We determine, through calculations with PBE in FLEUR MaX-R8.1, the pressure at which the Fermi velocity of AlNi (CsCl type) equals 7.54 ×10⁵ m/s within 0.01 ×10⁵ m/s. The crystal structures used here had been relaxed beforehand with a different method, r2SCAN. Runs were possible at 0, 4, 8 and 12 GPa and at no other settings, which limits the question to these points.

At 0 GPa, the initial run gives 7.38 ×10⁵ m/s.

With the first run at a limit of the range and its value too low, the search could move in one direction only. It turned next to 8 GPa, and the result was 7.54 ×10⁵ m/s. That is close enough to the target of 7.54 ×10⁵ m/s, and the search is complete after two runs.